The substitution energy of 8 manganese-doped crystals that contain ruthenium is computed candidate by candidate at the PBEsol level in VASP until a value of 1.203 eV within 0.060 eV is obtained.

The following table lists the candidates together with their distance to the site's neighbours, taken from earlier calculations.

```
candidate,crystal structure,defect,mean distance to neighbours (Å)
ScRu,CsCl type,"Mn-doped, cell of 32 atoms",2.641
Ti2Al2RhRu3,P4/mmm,"Mn-doped, cell of 32 atoms",2.790
Al4CoNiRu2,R-3m,"Mn-doped, cell of 32 atoms",2.480
RuB2,Pmmn,"Mn-doped, cell of 24 atoms",2.122
RuAs2,Pnnm,"Mn-doped, cell of 24 atoms",2.412
NbRu2Mo,P4/mmm,"Mn-doped, cell of 32 atoms",2.675
Al6Cu2Ru,P-3m1,"Mn-doped, cell of 36 atoms",2.494
RuReB4,P-6m2,"Mn-doped, cell of 24 atoms",2.157
```

For manganese-doped crystals that contain ruthenium, it is known from earlier results that the substitution energy is mostly higher where the distance to the site's neighbours is larger. This relation is applied when candidates are chosen.

For Mn-doped NbRu2Mo, chosen as the starting candidate, the substitution energy is found to be -0.214 eV. As the result is too low, Mn-doped Ti2Al2RhRu3 is calculated next, its distance to the site's neighbours of 2.790 Å being larger. It yields 1.246 eV. The target of 1.203 eV is thus met by this crystal, and no further candidates were examined.